Which pressure brings the mean nearest-neighbour distance of Al2Ga2AsP3 (Pm) to 2.3945 Å, give or take 0.0010 Å? The calculations below, done with PBE in GPAW 26.7.0, settle it. Keep in mind that calculations could only be done for 0, 0.5, 1, 1.5 and 2 GPa.

At 0 GPa, the first calculation comes out at 2.3991 Å. Given that pressure usually brings the atoms closer together and that the result is too high, 1 GPa is next. That run returned 2.3892 Å. A straight line through the last two runs reaches the target at about 0.46 GPa. The nearest available setting is 0.5 GPa, which gives 2.3940 Å. That is within tolerance of the target, so the search stops here.